Choosing the biaxial strain in the (0001) plane to tune the density of GaIn3N4 (P3m1)

At which biaxial strain in the (0001) plane does the density of GaIn3N4 (P3m1) reach 6.75 g/cm³, within 0.01 g/cm³? Calculations with PBEsol in VASP 6.6.1 answer this. Runs are available only at 0, +0.5, +1 and +1.5 %.

The run at +0.5 % comes first and gives 6.70 g/cm³. With the value too low and given that stretching a crystal usually lowers its density, the search continues at 0 %: 6.75 g/cm³. This lies close enough to the target of 6.75 g/cm³, and the search is complete after two runs.